### Which of the crystals that contain yttrium has the volume per atom we need

Here is the search for a volume per atom of 22.50 Å³, within 0.50 Å³, among 11 crystals that contain yttrium. The volume per atom was calculated for one candidate at a time, with PBE in VASP 6.6.1. The mean atomic mass of each candidate, which was already available, is shown in the table that follows.

| candidate | mean atomic mass (u) |
|---|---|
| Y2Au2GeSn (P3m1) | 127 |
| YZn5 (P6/mmm) | 69 |
| YNbZnNi (Pm) | 76 |
| Y6Ni12Au4Pt (Im-3m) | 97 |
| Y3Co2Ni7 (R-3m) | 66 |
| Y4Cr6Pt7 (R-3m) | 120 |
| YSb (rock salt) | 105 |
| YAl3N4 (Cmmm) | 28 |
| Y2MnC4 (Ibam) | 40 |
| YMgAuPb (F-43m) | 129 |
| YSc3Al2N6 (Cm) | 30 |

For crystals that contain yttrium, previous results suggest that where the mean atomic mass is higher, the volume per atom is mostly larger too. I let that guide the search.

For Y4Cr6Pt7, the first candidate, the volume per atom came out as 18.14 Å³. Being below the target, this pointed towards a higher mean atomic mass, so I took YMgAuPb next, with a mean atomic mass of 129 u, and got 23.68 Å³. Going by a straight line through the last two results, the target should lie at a mean atomic mass near 127 u. I chose Y2Au2GeSn (127 u), the closest of those not yet tried, and got 22.58 Å³. With 22.58 Å³, Y2Au2GeSn is within range of 22.50 Å³, which ended the search after three runs.